The aim is to find which of 14 crystals of space group Pmn2_1 has a maximum zone-centre phonon frequency without LO shift of 659.3 cm⁻¹, within 20.0 cm⁻¹. The maximum zone-centre phonon frequency without LO shift is calculated with PET-OMat-S in UPET, one candidate at a time. The mean atomic mass is already known for each candidate and is listed in the following table.

| candidate | mean atomic mass (u) |
|---|---|
| GaIn2Sb2As | 103.0 |
| Ta2VN3 | 75.8 |
| ZrTaIr2Si2 | 118.8 |
| MnCoP2 | 44.0 |
| MnCoB2 | 33.9 |
| ZrTiGe2 | 71.1 |
| FeTeSe | 87.5 |
| CoCu2AuP2 | 74.2 |
| MgAg2SiS4 | 49.5 |
| GaNi2Sb | 77.2 |
| CrCo2ReP2 | 69.7 |
| VNiSiGe | 52.6 |
| NiRuGe2 | 76.3 |
| CoNiSiGe | 54.6 |

In earlier results for crystals of space group Pmn2_1, candidates with a higher mean atomic mass have mostly had a lower maximum zone-centre phonon frequency without LO shift. This is used here to narrow the choice.

For VNiSiGe, the first candidate, the result is 334.8 cm⁻¹. To raise the value toward the target, we move to a lower mean atomic mass with MnCoB2, whose mean atomic mass is 33.9 u. Its result is 728.3 cm⁻¹. A straight line through the last two results puts the target at a mean atomic mass of about 37.2 u. Of the candidates left, MnCoP2 (44.0 u) comes nearest, and it gave 425.9 cm⁻¹. The search for a crystal with a target of 659.3 cm⁻¹ stops here without a result. Judging from the computed values and the guiding rule, such a crystal would need a mean atomic mass between 33.9 u and 44.0 u, and no candidate left to try lies in that interval. The nearest value came from MnCoB2, which reached 728.3 cm⁻¹.